Which share of S replaced by Te gives the target density for Co3Ni3Sn4S4 (Cm)

To find out which share of S replaced by Te brought the density of Co3Ni3Sn4S4 (Cm) to 8.162 g/cm³ (within 0.030 g/cm³), I did a series of calculations in the unnamed plane-wave code with PBEsol. The calculations could only be run at 0, 25, 50 and 75 %.

Starting at 75 %, I got 8.243 g/cm³. The result from the first run, made at an end setting, was too high. Because no setting existed past that end, the search could only continue in one direction, and 25 % gave 7.800 g/cm³.

The target was bracketed by the runs at 25 % and 75 %. A run at 50 %, between those, gave 8.162 g/cm³. With that run inside the tolerance, the search was complete after three runs.